Calculations with PET-MAD-S 1.6 in UPET were used to determine at which biaxial strain in the (001) plane the volume per atom of Sc3CoC4 (Immm) comes to 11.01 Å³, within 0.03 Å³. Runs are available at -2, -1, 0, +1 and +2 % and at no other settings, which means the setting in question can only be one of these.

The initial run is made at -1 % and gives 10.86 Å³.

It is known that stretching a crystal usually gives it more volume. With the current value too low, this pointed the search toward 0 %, and the run there gave 11.01 Å³.

The result is within the tolerance of the target, which concludes the search.